The aim is to find, among 8 crystals of space group P-3m1 that contain oxygen, one with a shear modulus of 98 GPa within 3 GPa. Candidates are calculated one after the other with MACE-MPA-0+D3(BJ) in MACE 0.3.16.

The following table gives each candidate with its mean nearest-neighbour distance, taken from earlier calculations.

```
candidate     mean nearest-neighbour distance (Å)
Ba2SrZrTi2O9                                2.157
LaLuAl2O6                                   1.941
BaHfP2O8                                    1.700
BaSr2Hf3O9                                  2.230
ZnH2O2                                      1.206
LaIn2PO6                                    2.173
BaHfAs2O8                                   1.831
NaAg3C2O6                                   1.706
```

Since earlier results for crystals of space group P-3m1 that contain oxygen mostly pair a larger mean nearest-neighbour distance with a higher shear modulus, the candidates are chosen accordingly. A first calculation for NaAg3C2O6 gives 7 GPa. This lies below the target. With its larger mean nearest-neighbour distance of 2.230 Å, BaSr2Hf3O9 is calculated next and gives 100 GPa. This result lies within the tolerance, so this crystal is the one looked for.